## Finding a crystal with a given ionisation energy among films that contain tin

We have 12 films that contain tin. We want one with an ionisation energy of 4.486 eV, give or take 0.090 eV. Each candidate is calculated separately with PBE in Quantum ESPRESSO. Before we start, let us look at what is known. Earlier calculations provide the mean nearest-neighbour distance of each candidate. The table lists them.

```
candidate         crystal structure                    film  mean nearest-neighbour distance (Å)
ZnSnO3(100)                    C2/m                   6.3 Å                               1.9790
SnSiO4(100)                  Pmn2_1                   9.0 Å                               1.8198
SnF2(001)                  P4_12_12                   6.3 Å                               2.2055
Sn4PbTe5(110)                I4/mmm                   9.7 Å                               3.1318
GeSnO4(100)                  Pmn2_1                   9.3 Å                               1.9041
Mg2TiSnO6(0001)                   –  9 Å, Sn at the surface                               1.9105
SnPb2S3(110)                 I4/mmm                   8.9 Å                               2.8664
CdSnP2(11-20)                   R3m                   8.5 Å                               2.5056
SnO2(001)                    rutile                   8.1 Å                               2.0259
PbSnS2(110)                  Pmc2_1                   5.9 Å                               2.6375
BaAg2SnS4(001)                 I222                   4.2 Å                               2.5231
SnPb2Se2S(11-20)               P3m1                   8.6 Å                               2.7730
```

We can use earlier results for films that contain tin. In these, a larger mean nearest-neighbour distance usually comes with a lower ionisation energy. So the mean nearest-neighbour distance helps us choose.

The search starts at SnF2(001). There the ionisation energy is 5.490 eV. The target is lower than this. We move to a crystal with a larger mean nearest-neighbour distance. That is PbSnS2(110), at 2.6375 Å. The result is 4.499 eV. Here we have found the crystal we were looking for. No more candidates need checking.